## Target mean nearest-neighbour distance for AgW3 (P2/m): search over strain along [010] under uniaxial stress

The aim is to find the strain along [010] under uniaxial stress at which the mean nearest-neighbour distance of AgW3 (P2/m) reaches 2.7092 Å, within 0.0007 Å. This is determined by calculations with PBE in VASP. Runs can be performed at -3, -2, -1 and 0 %, and at no other setting.

A first calculation at -1 % gives 2.7045 Å. The value is too low. One run does not indicate the direction, so a second run follows at -2 %, giving 2.7088 Å. This lies within the tolerance of the target value, and the search ends here.